The volume per atom of NaCl (zinc blende) should come to 25.37 Å³, give or take 0.90 Å³. We vary the pressure and compute the volume per atom with PBEsol in the unnamed code. The available settings are -2, -1, 0, 0.9, 4.5, 9, 15 and 30 GPa. No other settings can be run.

At 0 GPa, the first run gives 29.48 Å³.

The value so far is too high. Since pressure lowers the volume per atom, the next setting is 15 GPa. It gives 20.41 Å³.

A linear estimate from the last two runs points to about 6.80 GPa. We run the nearest setting, 9 GPa, and get 22.42 Å³.

The results at 0 GPa and 9 GPa bracket the target. The run at 4.5 GPa, in between, gives 24.80 Å³.

This lies within the tolerance of the target. The search took four runs.

Below is the full list of runs, in the order they were made.

| pressure (GPa) | volume per atom (Å³) |
|---|---|
| 0 | 29.48 |
| 15 | 20.41 |
| 9 | 22.42 |
| 4.5 | 24.80 |